The aim was to find which of 11 crystals of two elements had a volume per atom of 18.7 Å³, within 0.4 Å³. The volume per atom was calculated with revPBE in VASP for one candidate at a time.

For all candidates, the mean atomic mass was available beforehand. The values are listed below.

```
candidate            mean atomic mass (u)
ScAl (CsCl type)                    35.97
BeS (zinc blende)                   20.54
GaN (zinc blende)                   41.87
Cd2C (antifluorite)                 78.94
SiO2 (P4_32_12)                     20.03
Al2O3 (R-3)                         20.39
PbSe (rock salt)                   143.09
PbF2 (fluorite)                     81.73
MnSb (NiAs type)                    88.35
InPd (CsCl type)                   110.62
BP (zinc blende)                    20.89
```

Among crystals of two elements, a higher mean atomic mass had been found mostly to go with a larger volume per atom in earlier results. The search made use of this trend.

For GaN, the first candidate, the calculated volume per atom was 12.0 Å³. As the value fell short of the target, the next candidate was PbF2, whose mean atomic mass was higher at 81.73 u. The result was 18.6 Å³. This crystal matched the target of 18.7 Å³, and the search ended after two runs.